# Finding the biaxial strain in the (001) plane that gives CaTe (rock salt) the minimum direct gap I want

The question is at which biaxial strain in the (001) plane the minimum direct gap of CaTe (rock salt) reaches 3.92 eV, within 0.02 eV, and G0W0@PBE calculations in VASP are used to find it. The crystal structures were relaxed beforehand with PBEsol. We can run the calculation at -3.6, -2.4, -1.2 and 0 % and at no other setting.

Starting at 0 %, the calculation yields 3.98 eV. The first run used the setting at the very end of the range, and its result was too high, so the search continued with the settings on the only side left, beginning with -1.2 %. It gave 3.89 eV. The target of 3.92 eV lies between the results for -1.2 % and 0 %, which are neighbouring settings, but neither result is within the tolerance. The closest is -1.2 % at 3.89 eV, and a straight line between the two results would reach the target at about -0.8 %.